Calculations with r2SCAN in VASP serve to locate the biaxial strain in the (001) plane at which CoNi2RuSi8 (Cmmm) reaches a density of 5.20 g/cm³, within 0.01 g/cm³. Only the settings 0, +0.75, +1.5 and +2.25 % were available for the runs.

With the setting at +1.5 %, the first result is 5.16 g/cm³.

It is known that stretching a crystal usually lowers its density. With the current value too low, this points to +0.75 %, and the result there is 5.20 g/cm³.

Here the target of 5.20 g/cm³ is met within the tolerance, after two runs in total.